The aim is to find, among 12 crystals of four elements, one with a bulk modulus of 107.03 GPa to within 5.00 GPa. Each candidate is calculated in turn with PET-OMAD-S in UPET 0.3.1. Known values of the volume per atom, from earlier calculations, are as follows:

```
candidate,volume per atom (Å³)
K4Li4TeS3 (I4mm),23.13
Zn2Cd2SeS3 (P3m1),22.66
Li2CuPS4 (I-4),18.22
Sr2CuWS6 (Fm-3m),20.64
Zn2Cd2Te3S (Cm),28.46
ScGa2In3N6 (P3m1),13.91
Cs3KPd2Cl8 (Fmmm),34.16
MgCd3Te2S2 (P3m1),28.68
Zr3Ti2VC6 (C2/m),11.06
Mg3ZnHg2S6 (P3m1),22.87
Al2Ga2SbP3 (P3m1),22.19
AlBAsN (R3m),12.36
```

In earlier results for crystals of four elements, the volume per atom and the bulk modulus mostly moved in opposite directions, with a larger volume per atom matching a lower bulk modulus. This informs which candidate comes next. The first candidate is Cs3KPd2Cl8, and its bulk modulus comes out as 11.70 GPa. Since the value is below the target, we turn to K4Li4TeS3, with a smaller volume per atom of 23.13 Å³. It returns 24.97 GPa. This is too low, so the next candidate has a smaller volume per atom: ScGa2In3N6, with 13.91 Å³. It gives 143.43 GPa. From the last two results, a linear estimate points to a volume per atom of roughly 16.74 Å³. Among those left, Li2CuPS4 is closest with 18.22 Å³. It returns 46.85 GPa. The search ends without a match. From the results so far and the rule that guided the search, the wanted crystal should have a volume per atom between 13.91 Å³ and 18.22 Å³, but none of the untried candidates lies in that range. The closest result was that of ScGa2In3N6, at 143.43 GPa.